Tuning the strain normal to the plane of Ni4Si3Ge (R3) by biaxial strain in the (10-10) plane

This section determines the biaxial strain in the (10-10) plane for which the strain normal to the plane of Ni4Si3Ge (R3) is -1.331 % within 0.300 %. All runs use PBE in SIESTA 5.4.2. Runs are available at -3, -1.5, +1.5 and +3 % and at no intermediate or further settings.

The run at -3 % is the first and gives 3.973 %. The result so far is too high. Since a crystal that is stretched in a plane usually gets thinner across it, the next run used -1.5 %, which gave 1.754 %. From the last two runs, a linear estimate gives roughly +0.6 %. The next run is therefore at +1.5 %, the nearest possible setting, and gives -1.471 %. The result is within the tolerance, which ends the search. In total, three runs were needed.

The table below records each of the runs described above in the sequence in which they were carried out.

\begin{tabular}{lr}
\hline
strain (\%) & normal strain (\%) \\
\hline
-3 & 3.973 \\
-1.5 & 1.754 \\
1.5 & -1.471 \\
\hline
\end{tabular}